**Search for a specific volume per atom among crystals of two elements**

The aim was to find, among 10 crystals of two elements, a crystal whose volume per atom is 10.43 Å³ to within 0.90 Å³. Each candidate was calculated separately using PBE in the unnamed code. The mean atomic mass is already known for all candidates:

\begin{tabular}{lrr}
\hline
candidate & structure & mean atomic mass (u) \\
\hline
MoTe2 & Fm-3m & 117.05 \\
GaBi & rock salt & 139.35 \\
Si2B3 & Cmmm & 17.72 \\
ZrB2 & I4\_1md & 37.61 \\
InSb4 & Im-3m & 120.37 \\
In3Sb & P6/mmm & 116.55 \\
Pd2S & P6/mmm & 81.63 \\
PbO & Pm & 111.60 \\
Ga3O4 & R-3m & 39.02 \\
CoRu3 & Cu3Au type & 90.54 \\
\hline
\end{tabular}

As a guide, earlier results for crystals of two elements suggest that a higher mean atomic mass usually goes with a larger volume per atom, and candidates are chosen on that basis. For the first candidate, InSb4, the volume per atom comes out as 32.82 Å³. Since the result is above the target, I chose a crystal with a lower mean atomic mass, namely Si2B3 (17.72 u), which gave 10.39 Å³. This is the crystal in question, and the search ends after two runs.